## Targeting a specified volume per atom in Y2Sc5GaN8 (P4/mmm) through control of biaxial strain in the (001) plane

The question addressed is which biaxial strain in the (001) plane brings the volume per atom of Y2Sc5GaN8 (P4/mmm) to 11.677 Å³, within 0.030 Å³. Answers are obtained from PBEsol calculations carried out in the unnamed plane-wave code. Within this study, a crystal can be evaluated at -2, -1, 0, +1 and +2 % only.

A first calculation is made at +1 % and returns 12.005 Å³. So far the value is too high. It is known that stretching a crystal usually gives it more volume. The search therefore moves to -1 %, and the result is 11.671 Å³. With this result inside the tolerance, the search is complete after two runs. Interpolated between the runs, the setting that gives exactly 11.677 Å³ lies near -0.96 %.